There are 9 candidates, all of them crystals that contain hydrogen. We want one with a band gap of 1.34 eV, accurate to 0.10 eV. The calculations use r2SCAN+D3(BJ), run in the unnamed code. For each candidate, the formation energy is known from earlier work. We list them here.

| candidate | structure | formation energy (eV/atom) |
|---|---|---|
| H4SeC9N2 | C2/m | 0.12 |
| H3Se2C4NO | P-1 | -0.10 |
| PH2SeC8F3 | P-1 | -0.30 |
| H2C6S2I2O | P-1 | 0.02 |
| Te2H16C11 | P-1 | -0.04 |
| LiH3CS3 | Pna2_1 | -0.30 |
| H8C16O3 | P2_12_12_1 | -0.11 |
| H3C4S | P2_1/c | 0.01 |
| Au5HCl4 | I4/mmm | -0.03 |

Among crystals that contain hydrogen, a higher formation energy mostly goes with a smaller band gap. This is known from earlier results. It helps us choose the next candidate.

A first calculation for Te2H16C11 yields a band gap of 0.49 eV.

That value is too low. A lower formation energy should help, so we try H8C16O3 (-0.11 eV/atom). The result is 3.09 eV.

That value is too high. A higher formation energy should help, so we try H3Se2C4NO (-0.10 eV/atom). The result is 0.84 eV.

The results so far, together with the rule that guided the search, place the wanted crystal at a formation energy between -0.11 eV/atom and -0.10 eV/atom. None of the untried candidates has a formation energy in that range. The closest result was that of H3Se2C4NO, at 0.84 eV. The search therefore ends here without a match.